# Finding a given isotopically pure lattice thermal conductivity at 300 K among crystals of space group R3m that contain phosphorus

Calculations with PBEsol in the unnamed plane-wave code are used, one candidate at a time, to find which of 8 crystals of space group R3m that contain phosphorus reaches an isotopically pure lattice thermal conductivity at 300 K of 33 W/(m K), allowing 1 W/(m K).

What is known beforehand is the mean atomic mass of each candidate, as given below.

```
candidate,mean atomic mass (u)
Ga5Sb3P2,77.6
Ga4SbAs2P,72.7
Al7Sb2As2P3,48.2
AlGaIn2P4,56.3
In4SbAs2P,95.2
AlGa3As2P2,56.0
AlIn4As2P3,72.9
B5SbAs3P,43.2
```

The choice is guided by earlier results for crystals of space group R3m that contain phosphorus, in which the isotopically pure lattice thermal conductivity at 300 K mostly falls as the mean atomic mass rises.

The search opens with Ga5Sb3P2, for which the result is 15 W/(m K). That is too low, so a crystal with a lower mean atomic mass is chosen next: AlIn4As2P3, whose mean atomic mass is 72.9 u. It gives 17 W/(m K). As the result is too low, the search moves to a lower mean atomic mass and takes Ga4SbAs2P (72.7 u), which comes out at 20 W/(m K). Since the result lies below the target, the next candidate should have a lower mean atomic mass. The crystal AlGaIn2P4, with 56.3 u, gives 33 W/(m K). The result lies within the allowed deviation from the target, and this crystal ends the search.